Search for MgGa4CdO8 (F-43m): at what share of Ga replaced by Al is the Young's modulus equal to 174.32 GPa, within 2.00 GPa? Each run is a SevenNet-0 calculation in SevenNet. Runs are available only at 25, 50, 75 and 100 %.

At 75 %, the first run gives 170.77 GPa. The result is too low. One point does not give a direction. So the next run is at 25 %, giving 156.16 GPa. Moving in that direction does not help. At 100 %, on the other side, the result is 179.42 GPa. No available setting hits 174.32 GPa. Between 75 % and 100 % the result crosses the target, but both ends fall outside the tolerance. Nearest: 75 %, 170.77 GPa. Straight-line estimate: about 85 %.

The runs above are collected in the following table, oldest first.

```
share replaced (%),Young's modulus (GPa)
75,170.77
25,156.16
100,179.42
```